Search over 8 crystals that contain oxygen for a band gap of 0.88 eV, to within 0.08 eV. Calculations: PBE in VASP, one crystal at a time. Earlier calculations already give the formation energy of every candidate. Listed below.

```json
[
  {"candidate": "PrVSO2 (P4/mmm)", "formation energy (eV/atom)": -2.17},
  {"candidate": "LaTiNO2 (Pmma)", "formation energy (eV/atom)": -2.68},
  {"candidate": "NaScNb2O6 (P4/mmm)", "formation energy (eV/atom)": -2.46},
  {"candidate": "SrTiO3 (I4/mcm)", "formation energy (eV/atom)": -3.16},
  {"candidate": "Na12CuAgAu2O8 (Amm2)", "formation energy (eV/atom)": -1.10},
  {"candidate": "TaOsSb2O8 (I-4)", "formation energy (eV/atom)": -1.43},
  {"candidate": "SrTi2PbO6 (Pmm2)", "formation energy (eV/atom)": -2.75},
  {"candidate": "La2YScO6 (P-3m1)", "formation energy (eV/atom)": -3.16}
]
```

For crystals that contain oxygen, a higher formation energy has mostly gone with a smaller band gap in earlier results. This guides the choice here.

The first crystal calculated is SrTiO3, giving 1.88 eV. Too high, so next a crystal with a higher formation energy: NaScNb2O6 (formation energy -2.46 eV/atom), which gives 0.00 eV. From a linear estimate the target should lie at a formation energy of about -2.79 eV/atom. The nearest candidate still untried is SrTi2PbO6, at -2.75 eV/atom, which gives 2.21 eV. Linear estimate from the last two results: target near a formation energy of -2.58 eV/atom. Closest remaining candidate is LaTiNO2 (-2.68 eV/atom). Result: 0.85 eV. This crystal meets the target of 0.88 eV. Search ended after four runs.